### Which of the point defects in crystals that contain oxygen reaches the wanted defect formation energy?

Which of 10 point defects in crystals that contain oxygen has a defect formation energy of 5.7 eV, within 0.2 eV? We calculate the defect formation energy one candidate at a time with SevenNet-l3i5 in SevenNet. The table shows the outward shift of the neighbours of every candidate, taken from earlier calculations.

```
candidate   crystal structure                                                                       defect  mean outward shift of neighbours (Å)
Mg2ZnO3                  Immm                                                 Mg vacancy, cell of 29 atoms                                  0.15
Ga3InO6                    R3                                   Ga vacancy (site 2 of 3), cell of 39 atoms                                  0.17
La2Lu2Y2O9               P3m1                     O vacancy (next to 3 La, 3 Lu and 6 O), cell of 44 atoms                                  0.01
MgZn7O8                  P3m1                                   Zn vacancy (site 6 of 7), cell of 47 atoms                                  0.39
La2Ti2SiO9               C2/m                            Si-on-Ti antisite (site 1 of 2), cell of 28 atoms                                 -0.15
PbCO4                  I4_1md                                                 Pb vacancy, cell of 23 atoms                                  0.38
NaRhO2                   R-3m  Rh-on-Na antisite, −3% biaxial strain in the (0001) plane, cell of 28 atoms                                 -0.12
Al3GaO6                    R3                                    O vacancy (site 1 of 2), cell of 39 atoms                                 -0.06
ZrHfO4                   Cmmm                          O vacancy (next to 2 Hf and 1 Zr), cell of 23 atoms                                  0.04
Ag2O                CdI2 type                                                  O vacancy, cell of 26 atoms                                 -0.14
```

Among point defects in crystals that contain oxygen, a larger outward shift of the neighbours mostly goes with a higher defect formation energy, according to earlier results. The search uses this to pick candidates. First we calculate the O vacancy in La2Lu2Y2O9 and obtain 6.6 eV. The result is too high, so we move to a crystal with a smaller outward shift of the neighbours: the O vacancy in Al3GaO6, with -0.06 Å. It gives 5.8 eV. With this result the crystal matches 5.7 eV, and the search stops after two runs.